### Dependence of the maximum zone-centre phonon frequency without LO shift of LaAlO3 (cubic perovskite) on biaxial strain in the (111) plane

For LaAlO3 (cubic perovskite), the biaxial strain in the (111) plane is sought at which the maximum zone-centre phonon frequency without LO shift equals 617.8 cm⁻¹, with a tolerance of 3.0 cm⁻¹. The values are obtained from calculations with PBE in Quantum ESPRESSO. Results can be obtained at 0, +1.5, +3 and +4.5 %, and at no other settings.

The search begins at +4.5 %, where the result is 573.8 cm⁻¹. At the limit of the range the value obtained was lower than required. The search therefore moves inward to +3 %, for which the calculation gives 594.9 cm⁻¹. A straight line through the last two runs reaches the target at about +1.4 %. The nearest available setting is +1.5 %, which gives 617.3 cm⁻¹. With this result the target of 617.8 cm⁻¹ is met within the tolerance, and the search is complete.